Calculations with PBEsol in SIESTA are carried out at several settings of biaxial strain in the (001) plane in order to determine where the in-plane stress of WO3 (P4/ncc) reaches -1.8 GPa, within 0.3 GPa. Calculations are available only at the following settings: -2, -1, +1 and +2 %.

At -2 %, the starting point, the calculation returns -4.2 GPa. With the value too low, the relation that more stretching needs more tensile stress determines the side on which to continue. The run at -1 % returns -1.7 GPa.

This value agrees with the target of -1.8 GPa within the tolerance, so no further run is required. From the runs on either side, the setting that gives exactly -1.8 GPa is estimated by interpolation to be about -1.04 %.